This memo records a search for the biaxial strain in its plane at which V3GeSe8 (single layer) has a work function of 5.38 eV, within 0.01 eV, using PBE in VASP 6.6.1. Only the settings 0, +1.2, +2.4 and +4.8 % can be run.

Starting at +4.8 %, the calculation gives 5.52 eV.
The extreme setting used first gave a value above the target, so the search continues on one side only, with +1.2 %. The result is 5.31 eV.
Drawing a straight line through the last two points puts the target near +2.4 %. The run at +2.4 %, the closest available setting, gives 5.38 eV.
The result meets the target of 5.38 eV within tolerance. The search ends after three runs.

The table below lists every run described above, in order of execution.

\begin{tabular}{lr}
\hline
strain (\%) & work function (eV) \\
\hline
4.8 & 5.52 \\
1.2 & 5.31 \\
2.4 & 5.38 \\
\hline
\end{tabular}